**A search among crystals of space group P-6 for a given bulk modulus**

Among 9 crystals of space group P-6, one with a bulk modulus of 167.7 GPa, within 5.0 GPa, is sought. Candidates are calculated one at a time with SevenNet-l3i5 in SevenNet 0.13.0.

Earlier calculations give the formation energy of each candidate, as listed in the table below.

| candidate | formation energy (eV/atom) |
|---|---|
| Na3Ga2In3N6 | 0.15 |
| Fe3Rh3SiGe2 | -0.35 |
| Mn3Ni3SbP2 | -0.41 |
| HfTiO2 | -2.49 |
| Ta2NbN3 | -1.16 |
| ZrTaN2 | -1.33 |
| NbAlN2 | -0.82 |
| ZrCrN2 | -0.63 |
| Ta3Co3SiGe2 | -0.45 |

In crystals of space group P-6, as earlier results show, the bulk modulus mostly falls as the formation energy rises, being lower where the formation energy is higher, and the choice follows this. The first candidate is Ta2NbN3, with a bulk modulus of 266.1 GPa. Since the result is too high, Na3Ga2In3N6 is taken next, with its higher formation energy of 0.15 eV/atom. It gives 64.3 GPa. A straight line through the last two results puts the target at a formation energy of about -0.52 eV/atom. Of the crystals left, Ta3Co3SiGe2 comes nearest, at -0.45 eV/atom, and gives 186.8 GPa. The last two results, joined by a straight line, point to a formation energy of about -0.36 eV/atom. Of the remaining crystals, Fe3Rh3SiGe2, with -0.35 eV/atom, is closest and gives 168.9 GPa. With this value inside the tolerance, the search is complete after four runs.